We searched for the share of Cu replaced by Ag that brought the lattice parameter b of In3Cu4Sn (Pmm2) to 4.80 Å, within 0.03 Å, using PET-OMat-S calculations performed with UPET 0.3.1. The grid of settings comprised 0, 25, 50, 75 and 100 % only.

The first run, at 50 %, gave 4.40 Å.

The value was too low. To establish which way to proceed, a second run was carried out at 25 %, with the result 4.30 Å.

The direction was therefore reversed, and the run at 75 % gave 4.65 Å.

A linear estimate from the last two runs placed the target near 96 %, so the next run was made at 100 %, the closest available setting. It gave 4.78 Å.

This lay close enough to the target of 4.80 Å, and the search stopped after four runs.